Finding the biaxial strain in the (001) plane that gives FeRu2Sn (Heusler) a target strain normal to the plane

I look for the biaxial strain in the (001) plane at which the strain normal to the plane of FeRu2Sn (Heusler) comes to 2.3 %, within 0.4 %, using SevenNet-l3i5 in SevenNet. I could only run the calculations at -2.4, -1.2, +1.2 and +2.4 %.

At −2.4 %, the first result is 4.3 %.

The value so far is too high. Since a crystal that is stretched in a plane usually gets thinner across it, I moved to −1.2 %, which gave 2.1 %.

The target is met at −1.2 %, with 2.1 %, after two runs.

Exactly 2.3 % would correspond to about −1.31 %, interpolated between the runs.